# Density of states near the Fermi level across crystals that contain yttrium: progress toward a match

The question for this part of the work was which of 11 crystals that contain yttrium reaches a density of states near the Fermi level of 0.88 states/eV per atom, within 0.02 states/eV per atom. We answered it with rSCAN calculations in VASP 6.6.1, one candidate after another. Previous calculations provide the volume per atom for all candidates, which are summarised in the table that follows.

<table>
<tr><th>candidate</th><th>structure</th><th>volume per atom (Å³)</th></tr>
<tr><td>YP2</td><td>P6/mmm</td><td>18.6</td></tr>
<tr><td>YIn</td><td>CsCl type</td><td>26.4</td></tr>
<tr><td>YC2</td><td>P6/mmm</td><td>10.8</td></tr>
<tr><td>YNi2B2C</td><td>I4/mmm</td><td>10.7</td></tr>
<tr><td>YMg</td><td>CsCl type</td><td>27.6</td></tr>
<tr><td>YB2</td><td>P6/mmm</td><td>12.1</td></tr>
<tr><td>YCd</td><td>CsCl type</td><td>26.0</td></tr>
<tr><td>YPt3</td><td>Cu3Au type</td><td>17.2</td></tr>
<tr><td>YAg</td><td>CsCl type</td><td>23.8</td></tr>
<tr><td>YSe</td><td>rock salt</td><td>23.8</td></tr>
<tr><td>YSi2</td><td>P6/mmm</td><td>19.0</td></tr>
</table>

Among crystals that contain yttrium, a larger volume per atom has generally gone together with a higher density of states near the Fermi level in earlier results, so the search was steered accordingly.

Our starting point was YPt3, for which the calculation gave 0.64 states/eV per atom. That was lower than wanted, so the search continued with YAg, which has a larger volume per atom at 23.8 Å³. Its result was 0.60 states/eV per atom. Contrary to the trend we had relied on, YAg moved the result away from the target, which tells us that more than the volume per atom is at work. We went on with the search. As that fell short of the target, YMg followed, a crystal with a larger volume per atom (27.6 Å³), and it gave 1.19 states/eV per atom. Following a straight line through the previous two results, we looked for a volume per atom near 25.6 Å³. The best match left was YCd, with 26.0 Å³, and it gave 0.88 states/eV per atom. That matches the target of 0.88 states/eV per atom, and the search was complete.